# Target minimum direct gap of WMoO6 (Pm): scan over strain along [010] under uniaxial stress

The task was to find the strain along [010] under uniaxial stress at which the minimum direct gap of WMoO6 (Pm) reached 3.975 eV, within 0.030 eV. This was answered with calculations using GLLB-SC in GPAW 26.7.0. All structures used here had first been relaxed with rVV10. Calculations were possible only at -2.4, -1.2, 0, +1.2 and +2.4 %, so the search was restricted to these settings.

A first run was made at 0 %. It gave 3.754 eV. This came out too low, but one run alone did not show the direction, so a second run followed at +2.4 %, giving 3.450 eV. A straight line through the last two runs reached the target at about -1.7 %. The nearest available setting was -1.2 %, which gave 3.881 eV. A linear estimate from the last two runs put the target at about -2.0 %, so we ran at -2.4 %, the closest setting available. It gave 3.989 eV. The value fell within the tolerance around the target of 3.975 eV, which ended the search.